At which biaxial strain in the (0001) plane does the density of Al7Ni (P-6m2) reach 3.329 g/cm³, give or take 0.005 g/cm³? Calculations with PBEsol in VASP can answer that. Only 0, +0.75, +1.5 and +2.25 % are available as settings for the runs.

At 0 %, the first calculation comes out at 3.367 g/cm³. With the current value too high, we can use a simple physical fact. Stretching a crystal usually lowers its density. Following this, the search moves to +0.75 % and obtains 3.329 g/cm³. That is close enough, and the search ends.